**Worked exercise: screening crystals that contain zinc for a given effective electron mass**

We searched among 9 crystals that contain zinc for one with an effective electron mass of 0.18 mₑ, within 0.01 mₑ, calculating the effective electron mass of one candidate at a time with vdW-DF-cx in SIESTA. All crystal structures had been relaxed beforehand with PBEsol.

The minimum direct gap of each candidate was already known from earlier calculations and is listed below.

```
candidate	minimum direct gap (eV)
ScZnAlO4 (R3m)	3.404
Zn3Te2Se (P3m1)	0.853
Zn5TeS4 (I-4m2)	1.439
Na2Zn2SeC (P4mm)	0.764
MgZnSe2 (P6_3mc)	1.868
Zn3Cd5Se7S (R3m)	0.761
MgZn2CdS4 (R3m)	1.838
Zn2GeSnO6 (R3)	1.428
ZnSnO3 (R32)	1.313
```

Among crystals that contain zinc, earlier results showed that the effective electron mass was mostly larger where the minimum direct gap was larger. The search followed this trend.

A first run was made for Zn5TeS4, giving 0.15 mₑ. The value lay below the target, so the search moved to a larger minimum direct gap. For MgZn2CdS4, with 1.838 eV, the calculation gave 0.18 mₑ. The result was within the tolerance of the target, which identified this crystal as the one sought.